**Finding the biaxial strain in the (001) plane that gives GeO2 (rutile) a chosen static permittivity**

The question here is at which biaxial strain in the (001) plane the static permittivity of GeO2 (rutile) reaches 15.8, within 0.1. We answer it with PBE+D3(BJ)-ATM calculations in the unnamed code. The settings we can run are -1, -0.5, 0, +0.5 and +1 %, and those are the only ones available to us.

Starting at -1 %, we get 14.0. Starting at the edge of the available settings gave a value below what we want. Nothing lies past that edge, so the search can only continue inward, with 0 %. That run gives 14.7. From the last two runs, a linear estimate says about +1.57 %. We go to +1 %, as close as we can get, and the result is 15.8. This is close enough to 15.8, and we can stop after three runs.